Question: at which pressure does the volume per atom of FeCoSi4 (R-3m) reach 12.02 Å³, within 0.04 Å³? We answer this with PBEsol calculations in VASP 6.6.1. Runs can be done at 0, 5, 10 and 15 GPa and nowhere else. Any answer has to come from one of these settings.

At 0 GPa, the first calculation gives 12.60 Å³.

So far the result is too high. From physics, pressure lowers the volume per atom. The next setting is chosen on the side this points to. 10 GPa gives 12.02 Å³. This matches 12.02 Å³ within the tolerance. No further runs are needed.